At which biaxial strain in the (001) plane does the minimum direct gap of WSiO5 (Pm) come to 4.176 eV, to within 0.010 eV? We answer this question with GLLB-SC calculations in GPAW. The geometries were not optimized anew: they had been relaxed beforehand with PBEsol. The admissible settings for a run are 0, +0.5, +1 and +1.5 %. No other values can be treated.

At 0 %, the initial run gives 4.307 eV. The first run was made at the extreme setting, and the value obtained is too high. Only settings on one side remain, so +1 % is taken next. It gives 4.175 eV. The result therefore meets the target within the tolerance. In total, two runs were needed. Interpolated between the runs, the setting for exactly 4.176 eV is about +0.992 %.